For LaLuO3 (P3m1), the biaxial strain in the (0001) plane giving a band gap of 4.025 eV, with a tolerance of 0.004 eV, was searched for. The calculations were carried out at the LDA level using Elk. The geometries used were obtained from a preceding relaxation with PBEsol. For this search, computations are limited to the settings -2, -1, 0, +1 and +2 %.

The starting point was 0 %, for which 3.982 eV was found. With the value below the target and only one run available, a second point was required. At +2 %, 3.890 eV was obtained. A linear estimate from the two most recent runs gives about −0.9 %. Since −1 % is the nearest available setting, it was used. The result was 4.028 eV. The target of 4.025 eV is thus met within the tolerance, and the search is ended after three runs.